# Search over biaxial strain in the (001) plane for a target in-plane stress of ZnCd2SnO4 (Pm)

At which biaxial strain in the (001) plane does the in-plane stress of ZnCd2SnO4 (Pm) reach -1.2 GPa, within 0.3 GPa? This is determined by calculations with r2SCAN+D3(BJ) in VASP 6.6.1. The available settings are limited to -2.4, -1.2, +1.2 and +2.4 %.

Run 1, at -2.4 %: -2.5 GPa.
Because more stretching needs more tensile stress, and the value obtained so far is too low, the search was moved to +1.2 %. This run gave 1.4 GPa.
By a straight line through the two latest results, the target lies at about -1.2 %. The run at -1.2 %, nearest to it, gives -1.4 GPa.
The value is within the tolerance, and the search was stopped here, after three runs.

The table below lists each run described above, in the sequence in which it was made.

| strain (%) | in-plane stress (GPa) |
|---|---|
| -2.4 | -2.5 |
| 1.2 | 1.4 |
| -1.2 | -1.4 |